The aim here is to find the biaxial strain in the (001) plane at which the density of AlIn5As4P2 (Pm) reaches 5.03 g/cm³ within 0.01 g/cm³, using PBE calculations in VASP 6.6.1. Runs are available at -2.4, -1.6, -0.8 and 0 % and at no other settings, which means the setting in question can only be one of these.

A first calculation at 0 % yields 4.86 g/cm³. It is known that stretching a crystal usually lowers its density. With the current value too low, this pointed the search toward -1.6 %, and the run there gave 4.98 g/cm³. From a straight line through the last two runs, the target should be reached at about -2.27 %. The next run is therefore made at -2.4 %, the nearest setting available, and gives 5.03 g/cm³. That is close enough to 5.03 g/cm³ to fall within the tolerance, and no further runs were needed.

For reference, the runs discussed so far are listed below in chronological order.

| strain (%) | density (g/cm³) |
|---|---|
| 0 | 4.86 |
| -1.6 | 4.98 |
| -2.4 | 5.03 |